### The density of ZrGeO4 (I-4m2) as a function of biaxial strain in the (110) plane

For ZrGeO4 (I-4m2), we seek the biaxial strain in the (110) plane that brings the density to 5.174 g/cm³, allowing a deviation of 0.010 g/cm³. The values come from GPAW calculations with r2SCAN. Calculations are available at -1.5, 0, +1.5 and +3 % and at no other settings.

We begin at 0 %, where the calculation yields 5.106 g/cm³.

So far the result is too low. It is known that stretching a crystal usually lowers its density, and this points the search toward -1.5 %. The value there is 5.173 g/cm³. That is close enough to the target of 5.174 g/cm³, so no further run is needed.